**Searching crystals that contain calcium for a given maximum zone-centre phonon frequency without LO shift**

Which of these 9 crystals that contain calcium has a maximum zone-centre phonon frequency without LO shift of 680.94 cm⁻¹? We accept anything within 20.00 cm⁻¹ and check candidates one by one with PBEsol calculations in VASP.

We start from what earlier calculations tell us about the mean nearest-neighbour distance of each candidate:

| candidate | structure | mean nearest-neighbour distance (Å) |
|---|---|---|
| Ca3TlN | Pm-3m | 2.64 |
| Ca2ZrTiO6 | I4/m | 2.06 |
| Ca2Si | antifluorite | 3.07 |
| Ca3Ag3AsP2 | P-6 | 2.74 |
| BaCa2S3 | P-3m1 | 2.90 |
| CaHF | half-Heusler | 2.34 |
| CaPbF4 | R-3m | 2.39 |
| BaCaSb4O12 | P-31m | 2.07 |
| BaCaTi2O6 | Amm2 | 2.00 |

To choose the next candidate, we lean on earlier results for crystals that contain calcium, which show that those with a larger mean nearest-neighbour distance mostly have a lower maximum zone-centre phonon frequency without LO shift.

Our first choice is BaCaTi2O6, and we get 787.82 cm⁻¹. Too high. BaCaSb4O12, whose mean nearest-neighbour distance is 2.07 Å, is larger in mean nearest-neighbour distance and gives 674.52 cm⁻¹. So this crystal is the one we wanted, and we are done.